Here the question is at which biaxial strain in the (001) plane the in-plane stress of YScAl4N6 (Cm) comes to -4.09 GPa (within 0.40 GPa). Calculations with r2SCAN in VASP 6.6.1 provide the answer. Runs are available at -1.5, -0.75, +0.75 and +1.5 % and at no other settings.

Beginning at +0.75 %, we find 1.64 GPa. The value so far is too high. Since more stretching needs more tensile stress, the next run moved to -1.5 %, which gave -4.17 GPa.

That result lies within the tolerance, and no further runs were needed. The search took two runs in total. If we interpolate between the calculated points, a value of exactly -4.09 GPa corresponds to about -1.469 %.